## Identifying a candidate with the required ionisation energy among films with (110) faces that contain silicon

Among 9 films with (110) faces that contain silicon, one is sought whose ionisation energy equals 4.660 eV to within 0.080 eV. Calculations with PBE in VASP are made for a single candidate at a time.

The candidates and their band gap, as obtained in earlier calculations, are tabulated below.

```
candidate,crystal structure,film,band gap (eV)
Si7S12O2(110),–,"14 Å, O at the surface",3.14
Si2N2O(110),Cmc2_1,14.2 Å,3.65
SiS2(110),I-42d,13.4 Å,2.47
SiGe(110),zinc blende,"15.9 Å, H-capped",0.93
Si(110),Ia-3,"7.1 Å, H-capped",1.12
SiSe2(110),I-42d,6.0 Å,1.83
LiAgSi4N6(110),–,"9 Å, Ag at the surface",1.88
ZnSiP2(110),I-42d,5.7 Å,0.35
Lu2Si2O7(110),C2/m,16.0 Å,4.04
```

Previous results show a tendency, within films with (110) faces that contain silicon, for a larger band gap to go with a higher ionisation energy. This informs the order in which candidates are examined.

The search starts with Lu2Si2O7(110), which gives 6.537 eV. Since the result is above the target, LiAgSi4N6(110) is chosen next for its smaller band gap of 1.88 eV. Its result is 4.660 eV. This is the crystal that was sought, and the search ends here.